The task is to find, among 10 crystals of space group R-3m, one whose band gap is 0.96 eV to within 0.09 eV. Each candidate is calculated in turn with rSCAN in VASP 6.6.1. A relaxation with PBEsol preceded these calculations and provided the crystal structures. The table below lists the candidates with their mean atomic mass, which is already known.

```
candidate  mean atomic mass (u)
ScInN2                       47
Zr3Ta5C8                     80
ScAlN2                       25
In2Co3S2                     67
Pb5Se2S3                    129
GdGa                        113
AlCuO2                       31
NiCu2Ag                      73
Ge3Sn3N8                     49
ScGaN2                       36
```

Among crystals of space group R-3m, a higher mean atomic mass mostly goes with a smaller band gap, according to earlier results. This helps us choose the next candidate. Our first choice is NiCu2Ag, which gives 0.00 eV. Too low. We therefore choose ScGaN2, whose mean atomic mass is lower (36 u), and find 1.87 eV. The linear estimate from the last two results is a mean atomic mass of about 54 u. We take Ge3Sn3N8, whose mean atomic mass of 49 u is nearest, and obtain 0.92 eV. This is the crystal we were looking for, so the search ends after three runs.